It is to be determined at which biaxial strain in the (0001) plane a mean nearest-neighbour distance of 2.2189 Å ± 0.0010 Å is obtained for TaW2N3 (P-62c). PBE calculations are run in GPAW 26.7.0 for this. Runs can be performed at the following settings only: -1.2, 0, +1.2 and +2.4 %.

The first run is made at 0 %, and 2.2095 Å is obtained. Because stretching a crystal usually moves its atoms apart, a value that is too low indicates on which side the next setting should lie. The setting +2.4 % was taken and yielded 2.2283 Å. The last two runs are joined by a straight line, which meets the target at about +1.2 %. The nearest setting, +1.2 %, gives 2.2188 Å. Since the tolerance is satisfied, the search stops at this point, after three runs.

All runs described above are listed in the table below, in the order in which they were carried out.

| strain (%) | mean nearest-neighbour distance (Å) |
|---|---|
| 0 | 2.2095 |
| 2.4 | 2.2283 |
| 1.2 | 2.2188 |